The aim here is to find the strain along [100] under uniaxial stress at which ZrO2 (P2_1/c) has a uniaxial stress of 5.038 GPa, within 0.500 GPa, using PET-OMAD-S calculations in UPET 0.3.1. Calculations can be carried out only at -2.4, -1.2, +1.2 and +2.4 %, so any answer is restricted to these settings.

A first calculation at +1.2 % returns 2.510 GPa. Because more stretching needs more tensile stress and the current value is too low, the workflow selects +2.4 % as the next setting. It returns 5.144 GPa.

With this value inside the tolerance, the workflow finishes. Interpolated between runs, the exact value of 5.038 GPa corresponds to about +2.35 %.